# A search among crystals of four elements for a chosen maximum zone-centre phonon frequency without LO shift

This search looks among 13 crystals of four elements for a maximum zone-centre phonon frequency without LO shift of 284.7 cm⁻¹ within 20.0 cm⁻¹. Candidates are taken one by one, and each is calculated with SevenNet-l3i5 in SevenNet. The following table collects the volume per atom of the candidates, as obtained in earlier calculations.

```
candidate   structure  volume per atom (Å³)
Sc4TeSeO4        Cmmm                16.165
Mg2ZnCdSe4       C2/m                21.321
BaSrPb2S6       I-42m                29.411
LaYCu2Sb4        P4mm                24.089
YGaIn2N4          I-4                15.446
Zn5Pb2SeS6        R3m                24.055
Ba2HfMnO6      P4/mmm                13.788
HfW2GeO8       P4/mmm                10.504
Li4Mg2SnPb       R-3m                19.181
Ti2TaVC4         C2/m                10.236
Ca2Zr2Se5S       Amm2                28.306
SrCa2Zr3O9     P4/mmm                14.547
Sc2Ge2Te4S         Cm                28.283
```

The choice is guided by earlier results for crystals of four elements, in which a larger volume per atom mostly goes with a lower maximum zone-centre phonon frequency without LO shift. First, Sc2Ge2Te4S is calculated, with a result of 255.8 cm⁻¹. The result lies below the target, so we pick LaYCu2Sb4, whose volume per atom of 24.089 Å³ is smaller. Its result is 144.9 cm⁻¹. Contrary to the rule of thumb, LaYCu2Sb4 takes us away from the target. More than the volume per atom is at play, so the search continues. Since the result is below the target, the next candidate should have a smaller volume per atom. We choose Li4Mg2SnPb (19.181 Å³), which gives 293.7 cm⁻¹. That is within the tolerance, so the search ends with this crystal.